For 14 crystals that contain tungsten, r2SCAN+rVV10 calculations in the unnamed code determine the mean nearest-neighbour distance one crystal at a time until one matches 2.425 Å within 0.040 Å. The mean atomic mass is available in advance for every candidate and appears in the table below.

| candidate | structure | mean atomic mass (u) |
|---|---|---|
| WMoS4 | P-6m2 | 68.01 |
| W4S3O5 | Cm | 75.96 |
| Ni8W | I4/mmm | 72.60 |
| ZrWC2 | P-6m2 | 74.77 |
| WMo3O12 | Pm | 41.48 |
| Ti2InW | P4/mmm | 98.60 |
| WPbO4 | I4_1/a | 75.84 |
| WMoTe2Se2 | P3m1 | 115.49 |
| Co4W | I4/m | 83.91 |
| MgWO4 | P2/c | 45.36 |
| Ti2AlW | P4/mmm | 76.64 |
| CrWO6 | Pm | 41.48 |
| Ti2CuW | P4/mmm | 85.78 |
| Na2WO4 | spinel | 41.97 |

For crystals that contain tungsten, earlier results link a higher mean atomic mass to a larger mean nearest-neighbour distance in most cases, and the choice of the next candidate follows this trend.

The first candidate is Ni8W, with a mean nearest-neighbour distance of 2.470 Å. The result exceeds the target. We pick WMoS4, with a lower mean atomic mass of 68.01 u, and obtain 2.405 Å. This crystal reaches the target of 2.425 Å within the tolerance, and the search stops.